### Identifying a crystal of suitable minimum direct gap among films that contain phosphorus

This section searches 11 films that contain phosphorus for a minimum direct gap of 0.26 eV, with a tolerance of 0.04 eV. Each candidate is calculated in turn with PBE using the unnamed code.

Earlier calculations give the mean nearest-neighbour distance of each candidate, listed in the following table.

```
candidate             crystal structure    film  mean nearest-neighbour distance (Å)
AlP(110)                    zinc blende  11.6 Å                               2.3568
In2SbP(11-20)                      P3m1  17.8 Å                               2.6442
AlTlAsP(010)                         Pm  14.6 Å                               2.4650
AlB2P3(110)                      Cmc2_1  15.5 Å                               2.0302
Al6SbAs3P2(010)                      Cm   6.1 Å                               2.4013
Ba3P4(010)                         Fdd2  13.8 Å                               2.6548
AlIn2SbP2(100)                     Imm2  10.5 Å                               2.5238
GaAlP2(11-20)                      P3m1   5.8 Å                               2.3479
Al3In3Sb2AsP3(10-10)               P31m  18.9 Å                               2.5194
InBP2(11-20)                       P3m1   7.3 Å                               2.0998
Ga3Sb2P(010)                       Imm2  12.7 Å                               2.4876
```

For films that contain phosphorus, earlier results indicate that the mean nearest-neighbour distance and the minimum direct gap mostly move in opposite directions: a larger mean nearest-neighbour distance tends to accompany a smaller value of minimum direct gap. The choice of candidates follows this.

1. For Al3In3Sb2AsP3(10-10), the first candidate, the calculation gives 0.63 eV.
2. This result is too high, so the next candidate has a larger mean nearest-neighbour distance: In2SbP(11-20), with 2.6442 Å. It gives 0.25 eV.

This crystal matches the target 0.26 eV, so the search stops here after two runs.